### The biaxial strain in the (100) plane required for a chosen strain normal to the plane in Ba2HfTiO6 (P4/mmm)

Question: at which biaxial strain in the (100) plane does the strain normal to the plane of Ba2HfTiO6 (P4/mmm) reach 0.99 %, within 0.10 %? We answer it with calculations using PET-OMAD-S in UPET. The available settings are -1.6, -0.8, +0.8 and +1.6 %. There are no runs at any other setting.

First run, at +0.8 %: -0.48 %. We know that a crystal that is stretched in a plane usually gets thinner across it. With the current value too low, that points to -1.6 %, and the run there gives 1.01 %. This lies within the tolerance of the target, and the search is done.